In search of the right strain along [010] under uniaxial stress: the uniaxial stress of NiRuSiGe (P2_1)

Using PBEsol in GPAW, I looked for the strain along [010] under uniaxial stress at which the uniaxial stress of NiRuSiGe (P2_1) equals 0.97 GPa to within 0.20 GPa. Only the following settings could be computed: -1, -0.5, +0.5 and +1 %.

I began with +1 %, which gives 1.86 GPa. So far the value was too high. It is well established that more stretching needs more tensile stress, so the next setting to try was +0.5 %, and it gave 0.96 GPa. This is within the tolerance, so the search is over.